Finding the number of layers that gives WMoSe4 (Pmmn) its target ionisation energy

For WMoSe4 (Pmmn), we are looking for the number of layers that gives an ionisation energy of 5.207 eV within 0.020 eV. Each run is a PBE calculation in CP2K. The crystal structures were relaxed beforehand with PBE+D3(BJ). We can carry out the calculations at 1, 2, 3 and 5 layers, and at no other settings.

At 5 layers, the starting point, the result is 4.897 eV. A value that is too low from the very end of the range narrows things down to one side. Our next run therefore used 2 layers, and it returned 5.028 eV. Right direction, not far enough yet. Going on to 1 layer, we get 5.198 eV. We are now within the tolerance of the target, so no further runs are needed. In total the search took three runs.

The runs above are summed up in the table that follows, in the order we ran them.

\begin{tabular}{lr}
\hline
layers & ionisation energy (eV) \\
\hline
5 & 4.897 \\
2 & 5.028 \\
1 & 5.198 \\
\hline
\end{tabular}